### Determination of the biaxial strain in the (0001) plane that yields a target mean nearest-neighbour distance in WMoSe4 (P-6m2)

The target is a mean nearest-neighbour distance of 2.551 Å for WMoSe4 (P-6m2), within 0.002 Å. The corresponding biaxial strain in the (0001) plane is located by a sequence of PET-MAD-S 1.6+D3(BJ) calculations in UPET. Only the settings -1.5, 0, +1.5 and +3 % are accessible to the calculations.

Starting at 0 %, the calculation returns 2.527 Å.

The current value is too low. It is known that stretching a crystal usually moves its atoms apart. The search therefore moves to +1.5 %, which yields 2.538 Å.

Linear estimation from the last two results places the target near +3.3 %. The closest setting available is +3 %, where the value is 2.550 Å.

With this result inside the tolerance, the search ends.